# Reaching a chosen volume per atom in ZnNi4O5 (Immm) by adjusting the biaxial strain in the (001) plane

At which biaxial strain in the (001) plane does ZnNi4O5 (Immm) attain a volume per atom of 9.290 Å³, within 0.020 Å³? Rigid-ion Morse calculations in LAMMPS 22 Jul 2025 address this. The accessible settings are limited to 0, +1, +2 and +3 %.

The first run, at 0 %, gives 9.165 Å³. The value so far is too low. Since stretching a crystal usually gives it more volume, the next run uses +2 % and gives 9.420 Å³. Following a straight line through the latest pair of runs points to roughly +1.0 %. The calculation at +1 % returns 9.290 Å³. Agreement with the target of 9.290 Å³ is within the tolerance, which concludes the search after three runs.